Candidate search for a given density among crystals that contain ruthenium

Target: a density of 8.464 g/cm³, within 0.200 g/cm³, among 10 crystals that contain ruthenium. Candidates are calculated one at a time with PBEsol in VASP.

For each candidate the mean atomic mass is known in advance:

```
candidate,structure,mean atomic mass (u)
CdNi2Ru,Heusler,83
Ga2Ru,P4/mmm,80
TiFeRuBiO6,R3,51
NiCu3Ru,I4mm,70
Ba3CaRu2O9,P-3m1,53
RuWP2,Pmn2_1,87
Ni2CuRu2,C2/m,77
ScRuB,P-62m,52
SrRuO3,cubic perovskite,47
Al2Ru3Si,P-3m1,64
```

Earlier results for crystals that contain ruthenium show that those with a higher mean atomic mass mostly have a higher density. This guides the choice of candidates.

The first candidate is RuWP2, with a density of 10.518 g/cm³.

Too high. Next is NiCu3Ru, with the lower mean atomic mass of 70 u, giving 10.013 g/cm³.

Above target. Ba3CaRu2O9, whose mean atomic mass is lower at 53 u, gives 6.550 g/cm³.

By a linear estimate from the last two results, the target lies at about 62 u in mean atomic mass. Next is Al2Ru3Si (64 u): 8.337 g/cm³.

This crystal satisfies the search for 8.464 g/cm³. Total: four runs.